Using TASK in GPAW, we will calculate the minimum direct gap of 11 crystals that contain strontium one by one until we find one at 2.53 eV, allowing a deviation of 0.10 eV. For the geometry, the structures were taken as relaxed earlier with HSE06. As a starting point, the known mean atomic mass of every candidate is listed in the table below.

| candidate | structure | mean atomic mass (u) |
|---|---|---|
| Sr3CaO4 | Pm-3m | 45.87 |
| SrCaO2 | R-3m | 39.92 |
| BaSrSnO4 | Cmc2_1 | 58.24 |
| SrCaF4 | P4/mmm | 33.95 |
| SrSiO3 | cubic perovskite | 32.74 |
| SrSc2ZrO6 | P4/mmm | 36.48 |
| SrZrO3 | I4/mcm | 45.37 |
| BaSr3O4 | Pm-3m | 58.02 |
| SrSc2HfO6 | P4/mmm | 45.20 |
| Sr3PbO4 | Pm-3m | 66.76 |
| SrO | CsCl type | 51.81 |

For crystals that contain strontium, earlier results show a common pattern: when the mean atomic mass is higher, the minimum direct gap is mostly smaller. Let's use that to pick candidates.

To start, we calculate BaSr3O4 and obtain 3.97 eV. That is too high, so next is a crystal with a higher mean atomic mass: Sr3PbO4, at 66.76 u. It gives 2.47 eV. This crystal matches the target, which ends the search after two runs.